For Al2SbP (R3m), the question was at which pressure its change in volume per atom would equal -7.420 %, to within 0.300 %. Runs with PBEsol in SIESTA 5.4.2 were made to answer it. Runs could be performed only at 2, 4, 6 and 8 GPa.

The first run, at 8 GPa, gave -9.592 %. At the outermost setting the value was too low. This left the settings on one side only, and of these 4 GPa was taken next. It gave -5.369 %. A straight line through the last two runs reached the target at about 5.9 GPa. The nearest available setting was 6 GPa, which gave -7.590 %. That value was close enough to -7.420 %, and no further runs were made. In total the search took three runs.

The runs were recorded as follows, listed in the order of execution.

\begin{tabular}{lr}
\hline
pressure (GPa) & change in volume (\%) \\
\hline
8 & -9.592 \\
4 & -5.369 \\
6 & -7.590 \\
\hline
\end{tabular}